**Setting the lattice parameter a of SiSn (Pmma) by varying the share of Si replaced by Sb**

We determine the share of Si replaced by Sb at which SiSn (Pmma) has a lattice parameter a of 4.1700 Å. The tolerance is 0.0200 Å. Calculations use PBEsol as implemented in VASP. Calculations are available only at 0, 6.25, 12.5 and 25 %.

The initial setting is 12.5 %. It yields 4.3313 Å. This value is too high. One run does not show the direction, so we try 25 %. It gives 4.5947 Å. A linear estimate places the target near 4.8 %. The closest available setting is 6.25 %. The run gives 4.2496 Å. A linear estimate from the last two runs points to about 1.9 %. We run the closest available setting, 0 %. This yields 4.1562 Å. This is within the tolerance, so no further run is needed.